The aim here is to find, among 11 crystals of space group P-6m2, one with a minimum direct gap of 1.04 eV to within 0.05 eV. Each candidate gets its own PBE+D3 calculation in GPAW 26.7.0, one after the other. For the geometry, we relied on structures relaxed earlier with PBE+D3(BJ). Below is the mean atomic mass for every candidate, known before the search starts.

```
candidate  mean atomic mass (u)
GaInTe2                   109.9
Al6PN5                     21.9
AlBPN                      20.7
In2SeS                     85.2
Ga6PN5                     43.3
AlB3N4                     14.4
ZnPbSe2                   107.6
B6PN5                      13.8
GaInSeS                    73.9
GaInS2                     62.2
GaBPN                      31.4
```

For crystals of space group P-6m2, past results suggest that a smaller minimum direct gap usually comes with a higher mean atomic mass. We pick candidates with that in mind.

1. Starting with GaInTe2, we get a minimum direct gap of 0.32 eV.
2. The value is too low, so we went for GaInSeS, which has a lower mean atomic mass of 73.9 u. It gives 0.60 eV.
3. From the last two points, a straight line suggests a mean atomic mass of about 17.3 u. We picked AlB3N4, the closest remaining candidate at 14.4 u, and got 2.49 eV.
4. Going by a linear estimate from the last two results, the target lies at a mean atomic mass of about 60.0 u. The best match left is GaInS2 at 62.2 u, giving 1.01 eV.

With that, we have found the crystal we wanted, and no further candidates need checking.